## The minimum direct gap across crystals that contain oxygen and the search for a chosen value

Among 15 crystals that contain oxygen, the search is for a crystal with a minimum direct gap of 4.232 eV, within 0.200 eV, and the candidates are taken one by one and calculated with PBE using CP2K 2026.2.

Previous calculations supply the formation energy of all candidates considered here, which are listed in the following table.

```
candidate            formation energy (eV/atom)
Ga2O3 (P-3m1)                           −1.6419
TaAlO4 (Cmc2_1)                         −2.7409
Li2TaNbO6 (Amm2)                        −2.5364
KLaMgWO6 (F-43m)                        −2.5800
NaLaZr2O6 (Fm-3m)                       −3.0563
ZrSnO4 (Pc)                             −2.3829
Al2O3 (C2/m)                            −2.9910
BaCaYPO6 (F-43m)                        −2.7421
LiYTeO (P3m1)                           −1.8680
LaYAl2O6 (I-42m)                        −3.2404
MgHfB2O6 (R-3)                          −2.8262
ZrSiO4 (C2)                             −3.0383
Ba2Sn3PbO9 (P4/mmm)                     −1.7622
LaAl2BiO6 (I-42m)                       −2.5776
LaScTa2O8 (C2)                          −3.1830
```

For crystals that contain oxygen, earlier results indicate that a higher formation energy mostly comes with a smaller minimum direct gap. This relation is used to direct the search. The first candidate is ZrSiO4, and its minimum direct gap is calculated to be 4.941 eV. The result lies above the target, so the next candidate should have a higher formation energy. This is BaCaYPO6, whose formation energy is −2.7421 eV/atom, and it yields 4.332 eV. The search therefore ends with this crystal, which matches the target of 4.232 eV after two runs.